## The minimum direct gap across crystals of space group P1 and the search for a chosen value

Which of 11 crystals of space group P1 reaches a minimum direct gap of 3.9 eV, within 0.2 eV? To answer this, the minimum direct gap is calculated with PBEsol in SIESTA, one candidate after another. Structural relaxation had been performed earlier with r2SCAN, and the resulting crystal structures were used as they were. The mean atomic mass of each candidate is already known and is listed in the table below.

| candidate | mean atomic mass (u) |
|---|---|
| Zn2Ge2SbAsP2 | 66.8 |
| Hf3Si6Ge3N16 | 40.9 |
| Zn2Si2SbAsP2 | 55.7 |
| Si6Ge3Sn3N16 | 34.5 |
| Zn2Sn2SbAsP2 | 78.4 |
| Al2Ga4As3P3 | 54.2 |
| Si3CO8 | 18.7 |
| Si3SnO8 | 27.6 |
| NaLiLa2Hf4O12 | 60.7 |
| Zr3Si6Ge3N16 | 31.6 |
| Si3GeO8 | 23.7 |

The choice of candidates is guided by earlier results for crystals of space group P1, in which the minimum direct gap is mostly smaller where the mean atomic mass is higher.

The search opens with Zn2Ge2SbAsP2, for which the minimum direct gap comes to 0.5 eV. The result lies below the target, so the next candidate should have a lower mean atomic mass. This is Si6Ge3Sn3N16, whose mean atomic mass is 34.5 u, and it yields 2.7 eV. This falls short of the target, and the search therefore turns to a crystal with a lower mean atomic mass, namely Si3GeO8 (23.7 u). Its result is 5.2 eV. The last two results, joined by a straight line, point to a mean atomic mass of about 29.3 u. The search therefore continues with Si3SnO8, whose mean atomic mass of 27.6 u is the closest among those left, and obtains 3.9 eV. This crystal is therefore the one that was sought, and the search ends here.